For 10 crystals that contain hydrogen, PBEsol calculations in CP2K determine the formation energy one crystal at a time until one matches −1.61 eV/atom within 0.07 eV/atom. The following table lists the mean nearest-neighbour distance for each candidate, taken from earlier calculations.

| candidate | mean nearest-neighbour distance (Å) |
|---|---|
| Hg2H (CdI2 type) | 2.42 |
| Ca2ZnGe3H2 (Pm) | 2.07 |
| CaGaGeH (P3m1) | 2.09 |
| Zn2PHS5 (P-1) | 1.97 |
| Ag2PtH4 (I4/mmm) | 1.85 |
| CsPTeH2O3 (Cm) | 1.61 |
| Li4BiH4 (I4/m) | 1.97 |
| BaLiH3 (cubic perovskite) | 2.14 |
| LiSrH3 (cubic perovskite) | 2.03 |
| Zn2PHO5 (P-1) | 1.53 |

This trend holds for crystals that contain hydrogen in earlier results: as the mean nearest-neighbour distance gets larger, the formation energy mostly gets higher. It guides which candidate comes next.

Ca2ZnGe3H2 comes first and gives a formation energy of −0.39 eV/atom. Since the value is too high, we move to a smaller mean nearest-neighbour distance and calculate CsPTeH2O3 (1.61 Å), which yields −1.43 eV/atom. A straight line through the last two results puts the target at a mean nearest-neighbour distance of about 1.53 Å. Among the remaining candidates, Zn2PHO5 comes nearest (1.53 Å), and it gives −1.77 eV/atom. After three runs, the search stops with no crystal found. The results and the search rule place the mean nearest-neighbour distance of the wanted crystal between 1.53 Å and 1.61 Å. No untried candidate lies in this interval. The nearest value comes from Zn2PHO5, with −1.77 eV/atom.